Which of 13 films with (11-20) faces reaches an ionisation energy of 6.263 eV? A deviation of up to 0.100 eV is accepted. The candidates are calculated one after the other, using PBE0 in the unnamed code. Before these calculations, all structures were relaxed with PBEsol. Earlier calculations give the band gap for every candidate. The table lists them.

```
candidate          crystal structure    film  band gap (eV)
YScInN3(11-20)                  P3m1  10.0 Å          2.600
MgGaInO4(11-20)                  R3m   5.0 Å          3.862
ScZnInO4(11-20)                  R3m   8.5 Å          4.187
Sc2AlInN4(11-20)                R-3m   7.9 Å          2.317
ZnS(11-20)                    P6_3mc   5.7 Å          4.597
GaIn3N4(11-20)                   R3m   8.6 Å          2.032
Pb5Te2Se2S(11-20)                R3m   8.8 Å          2.142
Al2TeC(11-20)                    R3m  10.8 Å          1.917
Zn5Te3S2(11-20)                  R3m   8.2 Å          3.489
AlBiO3(11-20)                    R3c  10.7 Å          3.971
AlGa4Sb5(11-20)                  R3m   4.3 Å          2.281
Sc3InN4(11-20)                  R-3m   8.0 Å          2.074
AlIn4Sb2P3(11-20)                R3m   8.6 Å          2.267
```

Earlier results cover films with (11-20) faces. Within this group, the ionisation energy is mostly higher when the band gap is larger. This trend guides the next choice.

1. First, AlGa4Sb5(11-20) is tried. Its ionisation energy is 5.560 eV.
2. The value lies below the target. So the next candidate should have a larger band gap. YScInN3(11-20) is chosen, at 2.600 eV. Its result is 4.504 eV.
3. YScInN3(11-20) did not bring the result closer. The band gap is only a rough guide. Since the value is too low, ScZnInO4(11-20) follows. Its band gap of 4.187 eV is larger. The calculation gives 6.708 eV.
4. Linear estimate: band gap of about 3.867 eV. Nearest remaining candidate: MgGaInO4(11-20), at 3.862 eV. Result: 7.108 eV.
5. The result for MgGaInO4(11-20) moved away from the target. This goes against the rule of thumb. The band gap is not all that counts. Since the value is too high, Zn5Te3S2(11-20) follows. Its band gap of 3.489 eV is smaller. The calculation gives 6.302 eV.

The tolerance is met. This crystal is the result of the search.